At which strain along [001] under uniaxial stress does the volume per atom of Sc4AlInN6 (C2/m) reach 11.43 Å³, within 0.01 Å³? This is answered with PBE calculations in VASP. Runs are available only at -2, -1, 0, +1 and +2 %.

Run 1 at 0 % yields 11.30 Å³. Stretching a crystal usually gives it more volume. With the value too low, the next run uses +1 % and gives 11.37 Å³.

By a linear estimate the target lies at about +1.9 %. The next run is at the nearest available setting, +2 %: 11.43 Å³. The target is 11.43 Å³, and this result is within tolerance. The search ends after three runs.